Finding the strain along [11-20] under uniaxial stress that gives SrIn2As2 (P6_3/mmc) a chosen mean nearest-neighbour distance

Here the mean nearest-neighbour distance of SrIn2As2 (P6_3/mmc) should come out at 2.779 Å, within 0.002 Å. The unknown is the strain along [11-20] under uniaxial stress. We search for it with r2SCAN runs in VASP 6.6.1. Runs are only possible at -3.6, -2.4, -1.2 and 0 %.

At -2.4 %, the starting point, the value is 2.788 Å.

So far the value is too high. Since stretching a crystal usually moves its atoms apart, the search moves to -3.6 %. The result is 2.779 Å. That lies within the tolerance. The search is complete after two runs.